A longitudinal speed of sound of 5.69 km/s, to within 0.10 km/s, is sought among 11 crystals of space group P-43m. One candidate at a time is calculated with PBE in VASP 6.6.1. The table below lists the candidates together with their volume per atom, as obtained in earlier calculations.

```
candidate    volume per atom (Å³)
Mg3ZnSe4                   26.065
GaAl3N4                    10.921
Ge3As4                     24.044
Ga4Sb3P                    27.508
LiZnN                      10.384
Na3Li4AgS4                 19.373
Li4ZnCd3As4                20.330
AlIn3N4                    14.527
Y3GaN4                     16.622
Ge5C3                      14.792
GeSn4C3                    19.412
```

For crystals of space group P-43m, a lower longitudinal speed of sound has mostly been found together with a larger volume per atom in earlier results, and candidates are chosen on this basis. The first crystal calculated is GeSn4C3, with a longitudinal speed of sound of 5.10 km/s. The value falls short of the target. Next, Y3GaN4 is chosen for its smaller volume per atom (16.622 Å³), and 5.72 km/s is obtained. This crystal is accordingly taken as the one that was looked for, and no further crystals are examined.